The search covers 12 crystals that contain tin, with the goal of a maximum zone-centre phonon frequency without LO shift of 106 cm⁻¹ within 20 cm⁻¹. One candidate at a time is calculated with MACE-MPA-0, run in MACE. The mean atomic mass is already known for each candidate and is listed in the following table.

```
candidate,structure,mean atomic mass (u)
CuAu5Sn6,C2/m,147
Ag3Pd3Sn2,Pmm2,110
ZnSnN2,P3m1,53
Cu3Sn,P6_3/mmc,77
Au3Pd5Sn8,Pm,130
Si3Sn4Pb9,P3m1,151
ScSn2BiO6,P4/mmm,59
SnPb4Te5,C2/m,159
CuAuSn8,C222,121
Ni3Ag3Sn2,Amm2,92
BaSn3Pb2O9,P4/mmm,70
CsSnPbCl5,Fmmm,80
```

Earlier results for crystals that contain tin show that those with a higher mean atomic mass mostly have a lower maximum zone-centre phonon frequency without LO shift. This trend guides the choice of the next candidate. The search starts with ZnSnN2. Its calculated maximum zone-centre phonon frequency without LO shift is 601 cm⁻¹. The value is above the target. The next candidate therefore has a higher mean atomic mass: Au3Pd5Sn8, at 130 u, gives 193 cm⁻¹. A straight line through the last two results puts the target at a mean atomic mass of about 146 u. Of the crystals left, CuAu5Sn6 comes nearest (147 u), and it gives 179 cm⁻¹. The result lies above the target, so the next choice is SnPb4Te5, with a higher mean atomic mass of 159 u. This gives 107 cm⁻¹. The result falls within the tolerance, so this crystal is the one sought, found after four runs.